### Screening crystals that contain tantalum by formation energy

Among 8 crystals that contain tantalum, one with a formation energy of -0.525 eV/atom, within 0.100 eV/atom, was sought. Candidates were calculated one after another with r2SCAN in VASP 6.6.1.

For reference, the candidates' mean nearest-neighbour distances from earlier calculations were as follows.

\begin{tabular}{lrr}
\hline
candidate & structure & mean nearest-neighbour distance (Å) \\
\hline
Sr3Hf2TaO9 & P4/mmm & 2.202 \\
TaNbC2 & P2/m & 2.226 \\
TaPt2 & I4/mmm & 2.743 \\
Ta5W3 & Cmm2 & 2.759 \\
TaWN2 & P-6m2 & 2.206 \\
HfTa2C3 & P2\_1/m & 2.248 \\
Ta3NbO10 & Pmm2 & 1.930 \\
HfTaAlC & P-3m1 & 2.378 \\
\hline
\end{tabular}

Earlier data on crystals that contain tantalum linked a larger mean nearest-neighbour distance with a higher formation energy in most cases. This relation, limited to crystals that contain tantalum, directed the search.

The search began with Sr3Hf2TaO9, which gave -3.516 eV/atom. Since the value fell short of the target, Ta5W3 was chosen for its larger mean nearest-neighbour distance of 2.759 Å. Its result was -0.028 eV/atom. A straight line through the last two results put the target at a mean nearest-neighbour distance of about 2.680 Å. Of the remaining candidates, TaPt2 came nearest (2.743 Å) and gave -0.807 eV/atom. After three runs, no crystal was found. The results and the search rule placed the mean nearest-neighbour distance of the wanted crystal between 2.743 Å and 2.759 Å, and none of the remaining candidates lay in that interval. The nearest value came from TaPt2, with -0.807 eV/atom.